Which share of S replaced by Se gives Li2MgSnS4 (Pc) a longitudinal speed of sound of 3.88 km/s? We accept results within 0.05 km/s. The calculations use SevenNet with SevenNet-0. Only a fixed set of settings can be used. These are 12.5, 50, 75 and 100 %.

The first run, at 12.5 %, gives 4.33 km/s. The first run used the setting at one end of the range, and its result was too high. Only settings on one side remain. The next run uses 50 % and gives 3.85 km/s. That is within the tolerance, so the search stops here. An interpolation between the runs puts exactly 3.88 km/s at about 47.7 %.